## Tuning the volume per atom of CsRbTeI6 (F-43m) through the strain along [001] under uniaxial stress

The aim of this part of the work was to locate the strain along [001] under uniaxial stress for which the volume per atom of CsRbTeI6 (F-43m) equals 43.81 Å³ within a tolerance of 0.04 Å³. The calculations were carried out with PBEsol in VASP. Since runs are possible only at 0, +1.5, +3 and +4.5 %, the answer is restricted to these values.

We began at 0 %, where the calculation yields 42.95 Å³.

It is known that stretching a crystal usually gives it more volume. As the current result was too low, this pointed to +1.5 % as the next setting, and the run there gave 43.19 Å³.

From a linear estimate through the previous two runs, the target should lie at about +5.4 %. The closest setting that can be used is +4.5 %, and it gives 43.79 Å³.

This value lies within the tolerance, so the search was complete after three runs.